I sought the biaxial strain in the (001) plane at which the in-plane stress of Cs2SnPbCl6 (P4/mmm) comes to 1.13 GPa with a tolerance of 0.10 GPa, running PBEsol calculations in VASP at several settings. Calculations are available only at the following settings: -2, -1, +1 and +2 %.

I started the search at -1 %, where the value comes out as -0.70 GPa.

It is known that more stretching needs more tensile stress. With the current value too low, this points me towards +2 %, where the result is 1.16 GPa.

This meets the target of 1.13 GPa within the tolerance, which concludes the search.